So for CoPdSi2 (P2_1), we're looking for the biaxial strain in the (001) plane where the volume per atom comes out at 12.27 Å³, within 0.01 Å³. The runs are PBEsol, done in VASP 6.6.1. The choices are -1, 0, +1 and +2 %. Those are the only settings we can run.

First run: 0 %. Result: 12.18 Å³. Right now we are too low. Here is the physics: stretching a crystal usually gives it more volume. That points to +2 %. The result is 12.38 Å³. Draw a straight line through the last two runs. It hits the target at about +0.9 %. The nearest setting we can use is +1 %. There we get 12.27 Å³. Close enough to 12.27 Å³. We can stop.